This search looks among 10 crystals that contain tungsten for one with a minimum direct gap of 0.823 eV, within 0.010 eV. Candidates are calculated one by one with HSE06@PBE in GPAW. The crystal structures were relaxed beforehand with another method, r2SCAN+D3(BJ). The table below gives the mean atomic mass of each candidate, which is already known.

```
candidate,mean atomic mass (u)
WSeS (Pm),98.3
W2SeS3 (Pmn2_1),90.5
W2Mo2SeS7 (Pm),71.9
WSe3 (P4/ncc),105.2
WMoSe4 (P-6m2),99.3
WMoSe3S (P2_1/m),91.5
W3TeSe2S3 (Cm),103.7
W4Se5S3 (Pm),102.2
WMoTeS3 (Cm),83.9
W2SeS3 (Pm),90.5
```

For crystals that contain tungsten, earlier results link the mean atomic mass and the minimum direct gap. A higher mean atomic mass mostly means a smaller minimum direct gap. The choice of candidates follows this rule.

For WMoSe4, the first candidate, the calculated minimum direct gap is 1.787 eV. The result is above the target. The next choice is WSe3, with a higher mean atomic mass of 105.2 u. It gives 0.816 eV. The value fits the target within the tolerance. The search ends after two runs.